The target here is a volume per atom of 13.292 Å³ for TaNb2VO10 (Pm), accepted within 0.006 Å³. Runs at different values of the strain along [100] under uniaxial stress are calculated with PBEsol in VASP 6.6.1 until one meets it. Calculations are possible at -1.5, -1, -0.5 and 0 %. Settings in between these values are not covered.

A first run is made at -1.5 %. It gives 13.248 Å³.

So far the value is too low. It is known that stretching a crystal usually gives it more volume, and this points to -0.5 % as the next setting. The run there returns 13.332 Å³.

A straight line through the last two runs reaches the target at about -0.98 %. The nearest available setting is -1 %, which gives 13.290 Å³.

The search is complete after three runs, because this value is within the tolerance.